To determine which of 10 crystals of three elements has a density of 6.7 g/cm³ (tolerance 0.2 g/cm³), successive PBE calculations were performed in VASP, one candidate at a time.

For each candidate the mean atomic mass is already available, and the values are listed below.

| candidate | mean atomic mass (u) |
|---|---|
| LuAlO3 (R3c) | 50 |
| VCuS2 (P-3m1) | 45 |
| HfNbO4 (Pmmn) | 56 |
| CaZnCd (Ima2) | 73 |
| PrAlO3 (R-3c) | 43 |
| SnPbO3 (P4mm) | 75 |
| Yb2SO (P4/mmm) | 99 |
| Ti2CN (R-3m) | 30 |
| Ni2RuGe (Heusler) | 73 |
| GaBiO3 (R-3c) | 65 |

The selection relied on a trend seen in earlier results for crystals of three elements, in which a higher mean atomic mass usually accompanies a higher density. The search started with LuAlO3, yielding 8.0 g/cm³. With the result above the target, the search moved to Ti2CN, whose mean atomic mass is lower at 30 u, and obtained 5.1 g/cm³. A linear estimate based on the two latest results puts the target near a mean atomic mass of 41 u. The nearest remaining candidate is PrAlO3, with 43 u, which yielded 6.6 g/cm³. This crystal thus satisfies the target of 6.7 g/cm³ and concludes the search.